Screening crystals that contain germanium for a target formation energy

We search 9 crystals that contain germanium for a formation energy of -0.953 eV/atom, within 0.080 eV/atom, running MACE-MPA-0 in MACE on a single candidate at each step. Earlier calculations provide the following values of the volume per atom for the candidates.

| candidate | volume per atom (Å³) |
|---|---|
| Ge3P4 (P31c) | 22.17 |
| SiGe (zinc blende) | 21.70 |
| Ge3SnTeSe3 (P4/mmm) | 25.09 |
| YRh2Ge2 (I4/mmm) | 17.84 |
| TiNiGe2 (Pmn2_1) | 14.85 |
| Mg8Si2GeSn (I4/mmm) | 22.59 |
| Ge3SnO8 (Pmmm) | 10.48 |
| SiGe3Sn4O16 (Immm) | 10.89 |
| Hf2SiGeO8 (P2/c) | 11.43 |

Among crystals that contain germanium, a larger volume per atom mostly goes with a higher formation energy, according to earlier results. The search uses this to choose among the candidates.

The first candidate is Mg8Si2GeSn, with a formation energy of -0.167 eV/atom.

Since the value is too high, the next choice is YRh2Ge2, with a smaller volume per atom of 17.84 Å³. The calculation returns -0.903 eV/atom.

This meets the target of -0.953 eV/atom, and the search stops after two runs.